The question is which of 11 crystals of two elements has a minimum direct gap of 7.4 eV, to within 0.2 eV. To answer it, we calculate the minimum direct gap candidate by candidate, using PBEsol+SOC in GPAW. A different method, PBEsol, was used earlier to relax the crystal structures.

We already have the mean atomic mass for all candidates, as listed here:

```
candidate     structure  mean atomic mass (u)
Na2Se      antifluorite                    42
BaTe3           P-42_1m                   130
GeS2              I-42d                    46
K2Se       antifluorite                    52
SrF2           fluorite                    42
BaF2           fluorite                    58
MgF2           fluorite                    21
CdF2           fluorite                    50
LaBr3            P6_3/m                    95
CaF2           fluorite                    26
RbF           rock salt                    52
```

Here is a helpful pattern from earlier results: among crystals of two elements, the minimum direct gap mostly falls as the mean atomic mass rises. So we let the mean atomic mass guide our choice.

We begin with RbF, and the result is 5.7 eV. That is too low, so next we try a crystal with a lower mean atomic mass: CaF2, whose mean atomic mass is 26 u. It gives 7.5 eV. That is the crystal we wanted. The search ends here.